Candidates from crystals that contain lead with a target band gap

To find which of 9 crystals that contain lead reaches a band gap of 1.10 eV within 0.06 eV, the band gap is calculated for one candidate after another with PBE+D3(BJ) in PySCF 2.15.1. The crystal structures had been relaxed beforehand with PBEsol. The following table gives the known mean atomic mass of every candidate.

```
candidate          mean atomic mass (u)
CsPbIBr2 (Imma)                     125
CsPbIBr2 (P4/mmm)                   125
CsKPb2Br6 (Amm2)                    107
CsPbBr3 (Amm2)                      116
KPbBr3 (Amm2)                        97
Hg3PbTe2Se2 (Cm)                    153
Cd3PbTe2Se2 (Cm)                    120
CsPbI3 (Pnma)                       144
CsPbI3 (Amm2)                       144
```

Earlier results for crystals that contain lead show that those with a higher mean atomic mass mostly have a smaller band gap. This guides the choice.

Run 1 is Cd3PbTe2Se2. Its band gap is 0.82 eV. The value is below the target, so CsKPb2Br6 comes next. Its mean atomic mass, 107 u, is lower, and its result is 2.09 eV. From the last two points, a linear estimate points to a mean atomic mass of roughly 117 u. CsPbBr3, with 116 u, is the nearest candidate left. Its result is 1.86 eV. The search ended without a match. The wanted crystal should have a mean atomic mass between 116 u and 120 u. None of the untried candidates lies in this interval. Closest: Cd3PbTe2Se2, with 0.82 eV.